### Finding the share of Ni replaced by Pt that gives Ni (fcc) a chosen Drude plasma energy

In this example we want to find the share of Ni replaced by Pt at which the Drude plasma energy of Ni (fcc) comes to 8.98 eV, within 0.10 eV. We answer this with calculations using PBEsol in VASP 6.6.1. Only 25, 50, 75 and 100 % are available as settings for the runs, and any answer must be chosen from among them.

To get started, we calculate at 25 % and obtain 6.66 eV. Since the first run sat at the edge of the available settings and its value was too low, all remaining candidates lie on one side. Of these, 75 % comes next, and it gives 7.16 eV. That step helped, though not enough. Going further, to 100 %, we get 8.94 eV. This is close enough to 8.98 eV to count as a match, so no further runs are needed. In total we made three runs.